## Exercise: choosing from crystals that contain arsenic by mean nearest-neighbour distance

Out of 12 crystals that contain arsenic, the aim was to find one with a mean nearest-neighbour distance of 2.1583 Å, allowing 0.0300 Å. Candidates were calculated one after another with PBEsol in Quantum ESPRESSO.

The known mean atomic mass of each candidate is given below.

```
candidate          mean atomic mass (u)
Al7As2P3N2 (Cm)                    32.8
In2B2AsP3 (Pmm2)                   52.4
In4Sb3As (P3m1)                   112.4
Ta2Nb2AsP3 (Cm)                    89.4
Mg2As2O7 (C2/m)                    28.2
Al2Ga2As3P (Pm)                    56.1
GaAs (wurtzite)                    72.3
In3Sb2As (I-4m2)                  110.5
ZnSnAs2 (P-4m2)                    83.5
Al4Ga2As5P (P3m1)                  54.4
Y5AlAs6 (P-6m2)                    76.8
Ga5As3N2 (C2)                      60.1
```

Earlier data on crystals that contain arsenic showed a higher mean atomic mass mostly paired with a larger mean nearest-neighbour distance. The next candidate was chosen with this in mind.

We began with Al4Ga2As5P and obtained 2.4297 Å. Since the last result was too high, a candidate with a lower mean atomic mass was taken. For Mg2As2O7 (28.2 u), 1.7732 Å was obtained. Treating the last two results as lying on a straight line suggested a mean atomic mass of about 43.6 u, so In2B2AsP3, with 52.4 u, was calculated next, yielding 2.1704 Å. This crystal fell within the tolerance, so the search was complete after three runs.